Using PBEsol in SIESTA 5.4.2, I calculate the minimum optical phonon frequency of one candidate at a time, looking among 11 crystals of space group R-3m for a value of 74.2 cm⁻¹ within 3.0 cm⁻¹.

Earlier calculations give the volume per atom of each candidate:

```
candidate,volume per atom (Å³)
Sc2In3N5,12.2
TlAsS2,22.6
NaN3,14.7
NaInS2,21.1
KNaI2,37.5
KLuS2,24.0
CsCrS2,21.9
Li6ZnCd,16.1
TlBiS2,26.4
NaYS2,22.1
TlSbS2,25.3
```

Earlier results for crystals of space group R-3m show that those with a larger volume per atom mostly have a lower minimum optical phonon frequency. I use this to guide the choice.

First, KNaI2: 53.4 cm⁻¹. Since the value falls short, I move to a smaller volume per atom and choose TlBiS2 (26.4 Å³). The result is 48.5 cm⁻¹. The run for TlBiS2 goes against the tendency. Other factors besides the volume per atom matter. Since the value falls short, I move to a smaller volume per atom and choose CsCrS2 (21.9 Å³). The result is 75.2 cm⁻¹. This is the crystal I was looking for, so the search ends here.